We want to know at which biaxial strain in the (0001) plane the effective hole mass of SiC (P6_3mc) comes to 0.608 mₑ, allowing 0.001 mₑ either way. PBEsol+D3(BJ) calculations in Quantum ESPRESSO will tell us. The crystal structures had been relaxed with PBE before these calculations. The settings you can choose from are 0, +0.5, +1 and +1.5 %, and nothing in between can be run.

We start at +1.5 % and get 0.515 mₑ. Our first run sat at the end of the range of settings, and its value came out too low. Only settings on one side remain, so we try +1 % next, which gives 0.608 mₑ. That is close enough to the target of 0.608 mₑ, and we stop after two runs.